The search covers 11 crystals of 5 elements, looking for one with a formation energy of −0.5713 eV/atom, within 0.0800 eV/atom. Each candidate is calculated separately with PBEsol in VASP 6.6.1. For each candidate, the table below gives its mean atomic mass, which is known beforehand.

| candidate | mean atomic mass (u) |
|---|---|
| Ag2HgSnTe2S2 (Fmm2) | 106.8 |
| KCaZrBiO6 (F-43m) | 47.5 |
| Mn2FeCoNi10Pd2 (I4/mmm) | 64.0 |
| ZnCu2SiSeS3 (Cm) | 49.5 |
| MnFeBiSbO6 (R3) | 53.8 |
| Mg2ZnCdSO3 (Pm) | 38.3 |
| Co2Pt3Ru2Si2Ge2 (P3m1) | 100.6 |
| MgZnSiGeO6 (R3) | 28.6 |
| Cu2HgSnSeS3 (Cm) | 77.7 |
| Ga2InSbAsP (Pmn2_1) | 80.3 |
| BaAlGaBr2O3 (P-62c) | 55.2 |

A pattern from earlier results for crystals of 5 elements helps here: those whose mean atomic mass is higher mostly have a formation energy that is higher.

The search starts with Cu2HgSnSeS3, whose formation energy turns out to be −0.3121 eV/atom. Since the result is too high, the search turns to Mn2FeCoNi10Pd2, whose mean atomic mass is lower at 64.0 u. Its result is −0.0524 eV/atom. With Mn2FeCoNi10Pd2, the result drifts away from the target instead of toward it, so factors besides mean atomic mass play a part. The search moves on. Since the result is too high, the search turns to ZnCu2SiSeS3, whose mean atomic mass is lower at 49.5 u. Its result is −0.5344 eV/atom. That matches the target of −0.5713 eV/atom within the tolerance, so the search ends with this crystal.